Selecting one of the crystals of four elements by its effective electron mass

The effective electron mass of 15 crystals of four elements is not yet known. One with 0.11 mₑ, within 0.02 mₑ, is wanted. They are calculated one at a time with r2SCAN in VASP. All calculations start from structures relaxed with PBEsol.

Earlier calculations provide the band gap of every candidate. The table shows them.

```
candidate    structure  band gap (eV)
Zr2SiGeO8           Pm          2.974
Al10Sb5As4P         P1          1.339
YGa2InO6            R3          3.067
AlGaIn3N5           Cm          0.807
Al3Ga4InSb8         P1          0.495
HfTi2SnO8           P2          3.555
Sr3Hf2SnO9        Cmmm          4.732
Cs2Ge2I3Cl3      P-4m2          0.509
La2ScAlO6         I4/m          4.020
Mg4SiSnO8        F-43m          3.891
MgZnGe2O6           Cm          2.433
Mg3Al2Si3N8         Pm          3.223
Li2MgGeO4         C2/m          4.261
AlGaSbAs           R3m          0.814
LaYHf2O7          Imma          4.375
```

Earlier results for crystals of four elements show that a larger band gap mostly goes with a larger effective electron mass. This guides the choice among the candidates.

Mg3Al2Si3N8 goes first and gives 0.38 mₑ.

The result lies above the target. Next is MgZnGe2O6, with a smaller band gap of 2.433 eV. It gives 0.32 mₑ.

The value is too high. So the next pick is Al10Sb5As4P, whose band gap is smaller, at 1.339 eV. It gives 0.35 mₑ.

This is a step away from the target, contrary to the rule of thumb. The band gap of Al10Sb5As4P did not predict it well. The search continues. Since the result lies above the target, the next candidate should have a smaller band gap. This is Al3Ga4InSb8, with 0.495 eV, and its calculation gives 0.07 mₑ.

By a straight line through the last two results, the target lies near a band gap of 0.616 eV. Cs2Ge2I3Cl3 comes closest among the rest (0.509 eV) and gives 0.12 mₑ.

This crystal matches the target. The search ends after five runs.